This part of the data set looks for a crystal among 12 crystals that contain zinc whose transverse speed of sound is 1.58 km/s, to within 0.04 km/s. Candidates are calculated one after the other with Stillinger-Weber in LAMMPS 22 Jul 2025.

For each candidate, the mean nearest-neighbour distance is already available from earlier calculations and is collected in the table that follows.

```
candidate,structure,mean nearest-neighbour distance (Å)
Zn2Cd3HgS6,P3m1,2.429
Zn3Te2Se,Imm2,2.525
ZnCd2Te2Se,I-4m2,2.647
Zn3CdSeS3,R3m,2.396
Zn2CdHg3Se6,P3m1,2.534
ZnHg2Te3,Imm2,2.697
ZnHgSe2,R3m,2.497
Zn3CdTe3Se,R3m,2.570
HgZnTe2,P6_3mc,2.678
Zn3HgSe4,P-4m2,2.482
ZnCd4Se4S,Cm,2.531
Zn5Cd2Te7,R3m,2.659
```

For crystals that contain zinc, earlier results show that the mean nearest-neighbour distance and the transverse speed of sound mostly move in opposite directions, with a larger mean nearest-neighbour distance usually meaning a lower transverse speed of sound. This pattern guided which candidates were tried. The search starts with Zn2Cd3HgS6, whose transverse speed of sound comes out at 2.66 km/s. Since the value lies above the target, the search moves to a larger mean nearest-neighbour distance and takes HgZnTe2 (2.678 Å), which yields 1.56 km/s. This crystal is the one that was looked for, and the search stopped here.